Screening crystals that contain aluminium for a target Young's modulus

The study searches 10 crystals that contain aluminium for one with a Young's modulus of 59 GPa, within 1 GPa. We compute the Young's modulus for one candidate after another, using PBE+D3 in CP2K 2026.2. Each candidate already has a calculated formation energy, shown in the table.

```
candidate	structure	formation energy (eV/atom)
Al4SbAs3	P-43m	-0.394
Al3GaSb2As2	Pm	-0.289
AlInBiAs	Pmm2	-0.102
Al4SbAs3	Amm2	-0.390
AlBAsN	P-6m2	-0.199
Al3Sb2As	I-4m2	-0.258
AlInAsP	P3m1	-0.359
Al3InSb2As2	Pmm2	-0.259
AlBSbN	P-6m2	0.346
Al2GePbI2	P3m1	-0.244
```

The choice follows a trend in earlier results for crystals that contain aluminium: a higher formation energy usually comes with a lower Young's modulus.

We begin with Al4SbAs3 (Amm2), which gives 95 GPa.

The result exceeds the target. We therefore pick AlInBiAs, whose formation energy is higher at -0.102 eV/atom, and obtain 59 GPa.

The search therefore ends with this crystal after two runs.